Finding the pressure at which Li2Se (antifluorite) has a given lattice thermal conductivity at 300 K

The task is to find the pressure at which Li2Se (antifluorite) has a lattice thermal conductivity at 300 K of 22 W/(m K). A deviation of 1 W/(m K) is allowed. Each run is a calculation with PBEsol, done in VASP 6.6.1. The allowed settings are 0, 2, 4, 6 and 8 GPa. We cannot run a calculation at any other setting.

First, a run at 6 GPa. This gives 25 W/(m K). Too high. With one point we cannot tell which way to move. So we try 2 GPa. The result is 15 W/(m K). A linear estimate from the last two runs gives about 4.8 GPa. The nearest available setting is 4 GPa. There we get 20 W/(m K). Compare the neighbouring settings 4 GPa and 6 GPa. One result lies above 22 W/(m K) and one below. Neither is within the tolerance, so no setting fits. The nearer result belongs to 4 GPa: 20 W/(m K). A straight line between them meets the target at about 4.8 GPa.